Here we search for the pressure that gives FePt (P4/mmm) a mean nearest-neighbour distance of 2.6009 Å, to within 0.0020 Å. The calculations are done with PBEsol, using VASP. The settings available to us are limited to 0, 1.5, 3 and 6 GPa, so the search has to stay within these values.

We begin at 0 GPa. This first run gives 2.6173 Å. Let us use what we know from physics. The current value is too high, and pressure usually brings the atoms closer together. That points us toward 3 GPa, and the calculation gives 2.6057 Å. The value moved toward the target without reaching it. The next run goes further, to 6 GPa, and gives 2.5947 Å. The search ends without a matching setting. The target of 2.6009 Å lies between the results for 3 GPa and 6 GPa, which are neighbouring settings, but neither result is within the tolerance. The closer of the two is 3 GPa, with 2.6057 Å. A straight line between the two results would reach the target at about 4.3 GPa.

It helps to see all the runs side by side, so they are summarized below in the order in which they were done.

```
pressure (GPa)  mean nearest-neighbour distance (Å)
0                                            2.6173
3                                            2.6057
6                                            2.5947
```